## Finding the biaxial strain in the (001) plane at which MnSi (P2_13) reaches a target density

Task: find the biaxial strain in the (001) plane that gave MnSi (P2_13) a density of 6.06 g/cm³, to within 0.01 g/cm³. The calculations were done with PET-OMat-S in UPET. Calculations were limited to the settings -1.5, -1, -0.5 and 0 %.

The first run, at −0.5 %, gave 6.01 g/cm³. Given a value that was too low, and given that stretching a crystal usually lowers its density, the search moved to −1 %. The calculation returned 6.06 g/cm³. This fell within the tolerance, so the search was complete after two runs.